A screen of crystals of space group P3m1 for a chosen transverse speed of sound

Among 12 crystals of space group P3m1, one with a transverse speed of sound of 2.408 km/s, within 0.100 km/s, was searched for by calculating candidates one by one with PET-MAD-S 1.6+D3(BJ) in UPET.

Values of the mean nearest-neighbour distance from earlier calculations are available for all candidates and are collected in the table below.

\begin{tabular}{lr}
\hline
candidate & mean nearest-neighbour distance (Å) \\
\hline
GaIn2SbP2 & 2.4914 \\
GaInAsN & 2.1900 \\
Zn3CdSeS3 & 2.3522 \\
GaAlAs2 & 2.4442 \\
Al2BP2N & 1.9493 \\
Ga3InSb4 & 2.6625 \\
Hg3SeS2 & 2.5809 \\
AlBPN & 1.7742 \\
Al6As5P & 2.4248 \\
CdHgSeS & 2.5698 \\
AlTlAsP & 2.4889 \\
ScGaInN3 & 2.1958 \\
\hline
\end{tabular}

In earlier results for crystals of space group P3m1, those with a larger mean nearest-neighbour distance were mostly found to have a lower transverse speed of sound, and the candidates were selected accordingly. For Hg3SeS2, the first candidate, the calculated transverse speed of sound is 1.253 km/s. With the value below the target, we turned to Al6As5P, whose mean nearest-neighbour distance is smaller at 2.4248 Å, giving 3.420 km/s. Following the linear estimate of about 2.4977 Å for the mean nearest-neighbour distance, the next candidate was GaIn2SbP2 (2.4914 Å), which yields 2.386 km/s. Accordingly, this is the crystal being sought, found after three runs.